Among 15 crystals of space group P-4m2, one with a density of 5.190 g/cm³ within 0.200 g/cm³ is sought. The calculations use PET-MAD-S 1.6 in UPET, one candidate at a time. Below, each candidate is listed with its known mean atomic mass.

```json
[
  {"candidate": "GeSiC2", "mean atomic mass (u)": 31.18},
  {"candidate": "ScTaO4", "mean atomic mass (u)": 48.32},
  {"candidate": "La3Sc3In2C2", "mean atomic mass (u)": 80.53},
  {"candidate": "Mg3CdTe4", "mean atomic mass (u)": 86.97},
  {"candidate": "ZnPbP2", "mean atomic mass (u)": 83.63},
  {"candidate": "ScInN2", "mean atomic mass (u)": 46.95},
  {"candidate": "ScGaP2", "mean atomic mass (u)": 44.16},
  {"candidate": "GaAlP2", "mean atomic mass (u)": 39.66},
  {"candidate": "LuTaO4", "mean atomic mass (u)": 69.99},
  {"candidate": "NaHfCuN2", "mean atomic mass (u)": 58.61},
  {"candidate": "AgInTe2", "mean atomic mass (u)": 119.47},
  {"candidate": "InAlN2", "mean atomic mass (u)": 42.45},
  {"candidate": "Al4AsP3", "mean atomic mass (u)": 34.47},
  {"candidate": "MgZnO2", "mean atomic mass (u)": 30.42},
  {"candidate": "ZnCdO2", "mean atomic mass (u)": 52.45}
]
```

In earlier results for crystals of space group P-4m2, mean atomic mass and density mostly rise together: a higher mean atomic mass goes with a higher density. This guides the choice. A first calculation on ZnCdO2 yields 6.298 g/cm³. Since the result is too high, GaAlP2 is chosen next for its lower mean atomic mass of 39.66 u, and it gives 3.230 g/cm³. From the last two results, a straight line points to a mean atomic mass of about 47.83 u. Closest to that is ScTaO4, with 48.32 u, which gives 7.628 g/cm³. Joining the last two results by a straight line gives a mean atomic mass of about 43.52 u. ScGaP2, with 44.16 u, is nearest among those left and yields 3.177 g/cm³. Too low. Next is ScInN2, whose mean atomic mass of 46.95 u is higher, with a result of 5.159 g/cm³. This crystal is the one that was looked for, and the search ends here.